Locating a desired volume per atom among crystals of space group R-3m

This search covered 13 crystals of space group R-3m and sought a volume per atom of 8.98 Å³, within 0.80 Å³. Each candidate was calculated individually with PBE using the unnamed plane-wave code.

For all candidates, the mean atomic mass was available beforehand and is listed below.

\begin{tabular}{lr}
\hline
candidate & mean atomic mass (u) \\
\hline
Li3H8 & 2.63 \\
MgSi2N2 & 21.70 \\
Sn5H & 99.09 \\
TaW4 & 183.26 \\
BBi & 109.89 \\
Hf2TaN2 & 113.19 \\
Ti4Mo & 57.48 \\
Te & 127.60 \\
BaZrO2 & 65.14 \\
Hf3Ti2N5 & 70.12 \\
Al3O4 & 20.71 \\
In & 114.82 \\
Ba2C3 & 62.14 \\
\hline
\end{tabular}

Candidates were chosen according to earlier findings for crystals of space group R-3m, in which a higher mean atomic mass mostly accompanied a larger volume per atom. For Sn5H, calculated first, the volume per atom came out as 24.07 Å³. As the result was too high, Li3H8 followed, with a lower mean atomic mass of 2.63 u. It gave 7.03 Å³. A straight line through the last two results placed the target at a mean atomic mass of about 13.67 u. Of the remaining candidates, Al3O4 came closest, with 20.71 u, and gave 10.99 Å³. The search terminated after three runs without identifying the wanted crystal. Its mean atomic mass was constrained by the results and the guiding rule to lie between 2.63 u and 20.71 u, yet the untried candidates all lay outside this range. The result closest to it was 7.03 Å³, obtained for Li3H8.